Finding a target lattice parameter a within crystals with the rock-salt structure that contain antimony

The question is which of 12 crystals with the rock-salt structure that contain antimony reaches a lattice parameter a of 6.226 Å, within 0.030 Å. I compute the candidates one by one with PET-OMat-S in UPET.

For all candidates, the mean atomic mass is known in advance:

| candidate | mean atomic mass (u) |
|---|---|
| YSb | 105 |
| HoSb | 143 |
| NiSb | 90 |
| ErSb | 145 |
| LaSb | 130 |
| AlSb | 74 |
| GeSb | 97 |
| NaSb | 72 |
| BiSb | 165 |
| PbSb | 164 |
| GdSb | 140 |
| ScSb | 83 |

In earlier results for crystals with the rock-salt structure that contain antimony, the lattice parameter a mostly rises with the mean atomic mass, so a higher mean atomic mass points to a larger lattice parameter a. I picked candidates on that basis. Starting with LaSb, I obtain a lattice parameter a of 6.549 Å. That is too high, so I take a crystal with a lower mean atomic mass next: GeSb, with 97 u. It gives 5.829 Å. From a straight line through the last two points, the target should lie at a mean atomic mass of about 115 u. Among the remaining crystals, YSb at 105 u is closest. It gives 6.208 Å. So this crystal is the one I was looking for, found after three runs.